Finding the biaxial strain in the (010) plane that gives Ti5Ir6Mo (Pm) its wanted density

For Ti5Ir6Mo (Pm), we search for the biaxial strain in the (010) plane that brings the density to 14.202 g/cm³, within 0.020 g/cm³. Each run uses PET-OMAD-S in UPET 0.3.1. The available runs use -1.5, -0.75, 0, +0.75 and +1.5 %, and nothing lies in between.

The first run, at +1.5 %, gives 13.852 g/cm³. So far the value is too low. We know that stretching a crystal usually lowers its density. This points to 0 % as the next setting, and it yields 14.078 g/cm³. A straight line through the last two runs reaches the target at about -0.82 %. The nearest available setting is -0.75 %, and it gives 14.191 g/cm³. That is close enough to the target of 14.202 g/cm³, and the search ends here.